## A crystal with a given density of states near the Fermi level among crystals that contain yttrium

Which of 15 crystals that contain yttrium has a density of states near the Fermi level of 0.76 states/eV per atom, within 0.04 states/eV per atom? The density of states near the Fermi level is calculated with r2SCAN in the unnamed code, one candidate at a time.

From earlier calculations, the candidates have the following mean nearest-neighbour distances:

| candidate | structure | mean nearest-neighbour distance (Å) |
|---|---|---|
| YPt2SnP | P4/nmm | 2.6488 |
| YSe | rock salt | 2.8801 |
| YNbBe2Si2 | P-3m1 | 2.3752 |
| Y2Sc6CN | Fm-3m | 2.5121 |
| Y3HfN4 | Cmmm | 2.3444 |
| YHfN2 | R-3m | 2.3072 |
| Y6MgAg | P-6m2 | 3.3623 |
| LiY6Al | P-6m2 | 3.3271 |
| YPt2 | cubic Laves | 2.8591 |
| YZnSn | P6_3/mmc | 2.8307 |
| YAl3 | Fm-3m | 2.9508 |
| YPt2PbP | P4/nmm | 2.6643 |
| Y3Zn2Ag | P4/mmm | 3.0926 |
| Y3Zn2Au | P4/mmm | 3.0773 |
| Y3ZrN4 | Cmmm | 2.3616 |

Among crystals that contain yttrium, a larger mean nearest-neighbour distance mostly goes with a higher density of states near the Fermi level, as earlier results show. The search uses this to pick candidates. For the first candidate, Y3HfN4, the result is 0.14 states/eV per atom. The result is too low. With a larger mean nearest-neighbour distance of 2.8307 Å, YZnSn is next and gives 0.44 states/eV per atom. From a straight line through the two latest results, the target lies at a mean nearest-neighbour distance of roughly 3.3494 Å. We take Y6MgAg, with 3.3623 Å, and obtain 1.13 states/eV per atom. The linear estimate from the last two results places the target near a mean nearest-neighbour distance of 3.0772 Å. The closest candidate left is Y3Zn2Au (3.0773 Å), which yields 0.69 states/eV per atom. A straight line through the last two results puts the target at a mean nearest-neighbour distance of about 3.1226 Å. Of the remaining candidates, Y3Zn2Ag comes nearest, at 3.0926 Å, and gives 0.77 states/eV per atom. This crystal is the one sought, and the search ends.